To find the crystal among 8 point defects in crystals that contain arsenic whose change in volume per atom is 1.7 %, within 0.1 %, the candidates were calculated one by one with the unnamed code at the r2SCAN level. The following table summarises the distance to the site's neighbours of each candidate as known from earlier calculations.

```
candidate   crystal structure                      defect  mean distance to neighbours (Å)
Al3Ga2As5                 R3m  Ge-doped, cell of 30 atoms                             2.51
BaZnAsF                P4/nmm                      25% Te                             2.82
In6SbAs5                   Pm  Si-doped, cell of 24 atoms                             2.58
Ca2AsH                 P4/mmm  Ge-doped, cell of 32 atoms                             3.06
AlInAs2                 I-42d                      25% Pb                             2.80
ZnGeAs2                 I-42d  Sn-doped, cell of 32 atoms                             2.60
GaIn3As2N2              P-4m2                      25% Sn                             2.70
In2AsP                   P3m1                    8.33% Si                             2.57
```

Since earlier results for point defects in crystals that contain arsenic show that a larger distance to the site's neighbours generally comes with a larger change in volume per atom, this was used as a guide in the search.

I started with BaZnAsF with 25% Te, and its change in volume per atom comes out as 4.2 %. The value is above the target, so the search moves to a candidate with a smaller distance to the site's neighbours. This is In2AsP with 8.33% Si, whose distance to the site's neighbours is 2.57 Å, and it gives −0.1 %. From a linear estimate based on the last two results, the target lies at a distance to the site's neighbours of about 2.67 Å. I therefore chose GaIn3As2N2 with 25% Sn, the nearest remaining candidate with 2.70 Å, which gives 3.3 %. The last two results give a straight line that reaches the target at a distance to the site's neighbours of roughly 2.64 Å, and Sn-doped ZnGeAs2, whose distance to the site's neighbours of 2.60 Å is nearest among those left, gives 1.5 %. Because none of the untried candidates has a distance to the site's neighbours between 2.60 Å and 2.70 Å, which is where the results and the search rule place the wanted crystal, we stopped after four runs. The closest value belonged to Sn-doped ZnGeAs2, namely 1.5 %.